### Screening crystals of space group Pc for a target band gap

Among 9 crystals of space group Pc, which one has a band gap of 2.44 eV, to within 0.10 eV? Candidates are calculated one after the other with PBEsol in SIESTA 5.4.2.

Values of the mean nearest-neighbour distance from earlier calculations are available for each candidate and are shown in the table below.

\begin{tabular}{lr}
\hline
candidate & mean nearest-neighbour distance (Å) \\
\hline
ZrTiO4 & 1.912 \\
TaNbBi2 & 2.864 \\
NbVO4 & 1.936 \\
HfWO4 & 2.040 \\
Zn2SiGeP4 & 2.295 \\
TaAlO4 & 1.876 \\
MgZnO2 & 1.972 \\
ZrVO4 & 1.901 \\
SnSiO4 & 1.754 \\
\hline
\end{tabular}

The selection of candidates is guided by earlier results for crystals of space group Pc, in which a larger mean nearest-neighbour distance mostly goes with a smaller band gap. For TaNbBi2, the first crystal considered, the calculation gives 0.00 eV. As the result is too low, a candidate with a smaller mean nearest-neighbour distance is taken next. For Zn2SiGeP4 (2.295 Å), the calculation gives 0.97 eV. This is too low, so a crystal with a smaller mean nearest-neighbour distance is chosen next: NbVO4, with a mean nearest-neighbour distance of 1.936 Å. It gives 0.00 eV. The result for NbVO4 moved away from the target, contrary to the rule of thumb, which shows that the mean nearest-neighbour distance is not the only factor. The search continues. Being below the target, this result points to a crystal with a smaller mean nearest-neighbour distance. SnSiO4, whose mean nearest-neighbour distance is 1.754 Å, gives 2.45 eV. The value agrees with the target of 2.44 eV within the tolerance, so this crystal is the one being looked for.